# Search over strain along [0001] under uniaxial stress for a set density in Al5GaN6 (P31m)

This brief seeks the strain along [0001] under uniaxial stress that brings the density of Al5GaN6 (P31m) to 3.76 g/cm³ within 0.01 g/cm³, using PET-OMat-S in UPET 0.3.1. Runs can be performed only at -4.5, -3, -1.5 and 0 %.

At 0 %, the first result is 3.69 g/cm³. With the result too low and given that stretching a crystal usually lowers its density, the search moves to -3 %: 3.76 g/cm³. This is within the tolerance, so the search ends.